Which of 10 crystals of space group P3m1 has a mean nearest-neighbour distance of 2.4613 Å, within 0.0100 Å? Candidates were calculated one after another with PBE in GPAW. Each candidate's mean atomic mass, known in advance, appears in the table below.

| candidate | mean atomic mass (u) |
|---|---|
| Ge4SnC | 70.2 |
| ZnCd2HgS4 | 77.4 |
| MnZn4S5 | 47.7 |
| InAuSe2 | 117.4 |
| InCuPd | 94.9 |
| Si3Ge4Sn | 61.7 |
| TiCoNiSi6 | 37.1 |
| CdGeN2 | 53.3 |
| AlGa2As3 | 65.2 |
| Si2GeSn | 61.9 |

For crystals of space group P3m1, earlier results indicate that the mean nearest-neighbour distance is mostly larger where the mean atomic mass is higher. This served as a guide in the search.

1. For MnZn4S5, the first candidate, the calculated mean nearest-neighbour distance is 2.3641 Å.
2. The result falls short of the target. Moving to a higher mean atomic mass, we calculated Si3Ge4Sn (61.7 u) and obtained 2.4636 Å.

The search among crystals stopped here, with the sought crystal identified after two runs.